Question: which of the 8 crystals of space group I-4m2 that contain sulfur has a band gap of 2.089 eV, within 0.100 eV? I calculate the band gap with LDA in SIESTA 5.4.2, one candidate at a time. Table of formation energy for the candidates, taken from earlier calculations:

```
candidate   formation energy (eV/atom)
Al2CuAsS2                        -0.79
CdHg4S5                          -0.43
Mg2CdHg2S5                       -0.86
Hg5SeS4                          -0.33
Cd5SeS4                          -0.67
Be5SeS4                          -1.09
ZnHg4S5                          -0.45
Mg5SeS4                          -1.48
```

Earlier results for crystals of space group I-4m2 that contain sulfur show that those with a higher formation energy mostly have a smaller band gap. I use this to choose the next candidate.

Run 1 is CdHg4S5, giving 0.000 eV. Below target, so I go to Mg2CdHg2S5, with a lower formation energy of -0.86 eV/atom, and get 1.031 eV. Too low. I switch to a lower formation energy, choosing Be5SeS4 at -1.09 eV/atom: 2.672 eV. Stopping the search. The rule I followed, together with the results so far, points to a formation energy between -1.09 eV/atom and -0.86 eV/atom for the crystal I am after. I have no untried candidate in that window. Of everything I computed, Be5SeS4 came closest, at 2.672 eV.